Finding a target minimum direct gap among sheets that contain gallium

Among 12 sheets that contain gallium, we look for a minimum direct gap of 1.988 eV, within 0.080 eV. Calculations with PBE in Quantum ESPRESSO 7.5 test the candidates one after another. From earlier calculations, we already have the mean nearest-neighbour distance for each candidate:

| candidate | mean nearest-neighbour distance (Å) |
|---|---|
| Ga4Te2SeS | 2.51 |
| GaSe | 2.48 |
| GaP | 2.26 |
| GaTlSe2 | 2.62 |
| GaTlSeS | 2.56 |
| GaN | 1.85 |
| LiGaCl4 | 2.40 |
| Ga2SbPSe6 | 2.45 |
| GaInSeS | 2.53 |
| Ga2SeS | 2.43 |
| GaBiTeSe2 | 2.79 |
| GaTe | 2.59 |

We can use a trend here. Earlier results for sheets that contain gallium show that the minimum direct gap is mostly smaller where the mean nearest-neighbour distance is larger. This points to the next candidate. The search begins with Ga2SbPSe6. It gives 1.152 eV. Below target, so the search turns to a smaller mean nearest-neighbour distance. GaP has 2.26 Å and gives 2.035 eV. Close enough. This is the crystal with a result near 1.988 eV, and no more candidates are needed.